### Finding a crystal with a given electron affinity among films with (110) faces

We have 9 films with (110) faces. We look for one with an electron affinity of 4.14 eV, within 0.20 eV. Each candidate is calculated separately with rSCAN, using VASP 6.6.1. The crystal structures were relaxed beforehand with PBE.

From earlier calculations, each candidate has a known band gap. The table gives them.

| candidate | crystal structure | film | band gap (eV) |
|---|---|---|---|
| BeSiN2(110) | I-42d | 7.2 Å | 2.787 |
| Al3PN2(110) | Cmc2_1 | 15.1 Å | 2.820 |
| CdS(110) | zinc blende | 12.6 Å | 1.858 |
| AgGaS2(110) | I-42d | 6.1 Å | 2.224 |
| Al5As3P2(110) | – | 10 Å, P at the surface | 1.123 |
| Na2Se(110) | antifluorite | 19.4 Å | 2.363 |
| C(110) | diamond | 16.4 Å, H-capped | 2.373 |
| Na2BrF(110) | P4/mmm | 5.6 Å | 5.487 |
| LiBO2(110) | I-42d | 7.4 Å | 6.206 |

To choose, we look at earlier results for films with (110) faces. There, a smaller electron affinity mostly goes with a larger band gap. The first candidate is Al3PN2(110). Its electron affinity comes out as 3.15 eV. The value falls short of the target. Next is CdS(110), with a smaller band gap, namely 1.858 eV. The calculation gives 4.47 eV. Draw a straight line through the last two points. It meets the target near a band gap of 2.099 eV. The closest remaining candidate is AgGaS2(110) (2.224 eV). The result is 4.08 eV. The search ends here, since this crystal is the one we looked for.